**The volume per atom of RuSi (CsCl type) as a function of strain along [110] under uniaxial stress**

We searched for the strain along [110] under uniaxial stress that brought the volume per atom of RuSi (CsCl type) to 12.264 Å³, to within 0.008 Å³, using PET-MAD-S 1.6 calculations in UPET. Only a fixed set of settings was available for the simulations: -3, -2, -1 and 0 %.

The initial run was made at 0 % and gave 12.371 Å³. With the current value too high, the search drew on a basic fact: stretching a crystal usually gives it more volume. Following it, the next run was made at −1 % and gave 12.316 Å³. The last two runs, joined by a straight line, pointed to roughly −1.9 %. At −2 %, the closest setting on offer, the result was 12.266 Å³. That was close enough to 12.264 Å³, and the search ended after three runs.